# Searching crystals of space group I-42d that contain arsenic for a target lattice parameter c

There are 13 crystals of space group I-42d that contain arsenic to choose from. We want a lattice parameter c of 11.992 Å, with a tolerance of 0.100 Å. VASP computes one candidate at a time with r2SCAN. For every candidate, the mean atomic mass is already known. It is listed below.

```
candidate  mean atomic mass (u)
CdSnAs2                    95.2
ZnGeAs2                    72.0
GaAlAs2                    61.6
SiSnAs2                    74.2
ZnSnAs2                    83.5
BeGeAs2                    57.9
MgSnAs2                    73.2
BeSnAs2                    69.4
MgGeAs2                    61.7
CaSiAs2                    54.5
ZnSiAs2                    60.8
SrSiAs2                    66.4
BSi2As                     35.5
```

We limit the rule to crystals of space group I-42d that contain arsenic. For these, earlier results show that a higher mean atomic mass mostly means a larger lattice parameter c. The next candidate is chosen accordingly. CaSiAs2 is calculated first. Its lattice parameter c is 8.297 Å. Too low. The next candidate needs a higher mean atomic mass. We take CdSnAs2, at 95.2 u. The result is 12.028 Å. This crystal meets the target of 11.992 Å. The search stops here.